Screening crystals with the half-Heusler structure that contain phosphorus for a target shear modulus

The goal is a shear modulus of 21.7 GPa, within 4.0 GPa. We test 10 crystals with the half-Heusler structure that contain phosphorus one by one, using PBEsol in VASP 6.6.1.

Earlier calculations provide the following values of formation energy.

```
candidate  formation energy (eV/atom)
TiCoP                           −1.10
NaZnP                           −0.22
VNiP                            −0.36
VFeP                            −0.80
NbRuP                           −0.59
LuNiP                           −0.99
NaSrP                           −0.79
ZrCoP                           −1.06
LiHgP                           −0.33
TaRuP                           −0.53
```

This trend holds for crystals with the half-Heusler structure that contain phosphorus in earlier results: a higher formation energy mostly means a lower shear modulus. It guides the next choice. First, NbRuP: the shear modulus is 74.0 GPa. This is too high, so a crystal with a higher formation energy is next: NaZnP, with −0.22 eV/atom. It gives 19.8 GPa. It meets the target within the tolerance. The search ends after two runs.